This entry records the search for the share of Pt replaced by Cu at which the mean nearest-neighbour distance of Pt (fcc) reaches 2.75 Å, within 0.01 Å. Each run is a PBE calculation performed in VASP 6.6.1. Calculations are available only at the following settings: 0, 25, 50, 75 and 100 %.

A first calculation at 50 % returns 2.67 Å. This is below the target. Since a single run does not show which direction to take, a second run is made at 0 %. It gives 2.81 Å. The straight line defined by the last two runs meets the target at approximately 21 %. The next run is therefore made at 25 %, the nearest available setting, giving 2.75 Å. This lies within the tolerance around the target of 2.75 Å, and the search ends after three runs.